Bulk modulus among crystals that contain gallium

Out of 9 crystals that contain gallium, we want the one with a bulk modulus of 51 GPa, within 3 GPa. Calculations use MACE-MPA-0 in MACE and treat one candidate at a time.

The table below lists the volume per atom for each candidate, taken from earlier calculations.

| candidate | structure | volume per atom (Å³) |
|---|---|---|
| Ga2In2Sb3P | R3m | 30.74 |
| Ga2AsN | P3m1 | 17.31 |
| GaCuO2 | P-6m2 | 11.57 |
| Al3Ga2InAs6 | P31m | 24.50 |
| GaAs | zinc blende | 23.63 |
| YSc3AlGaN6 | C2 | 11.39 |
| GaAl3As4 | P-43m | 23.48 |
| Ga3InSb4 | R3m | 31.37 |
| AgGaS2 | I-42d | 22.22 |

What we know from crystals that contain gallium is that a larger volume per atom tends to come with a lower bulk modulus. The choice of candidates follows from this.

For YSc3AlGaN6, the first crystal we calculate, the bulk modulus is 114 GPa. That is too high, so the next candidate has a larger volume per atom: Al3Ga2InAs6, with 24.50 Å³. It gives 68 GPa. The linear estimate through the last two points is a volume per atom of about 29.34 Å³. We calculate Ga2In2Sb3P, whose volume per atom of 30.74 Å³ is closest, and get 46 GPa. So the search finds nothing. Taken together, the results and the search rule say the volume per atom of the wanted crystal should lie between 24.50 Å³ and 30.74 Å³. When we check the candidates still left, none lies in that range. For the record, the best result was 46 GPa, for Ga2In2Sb3P.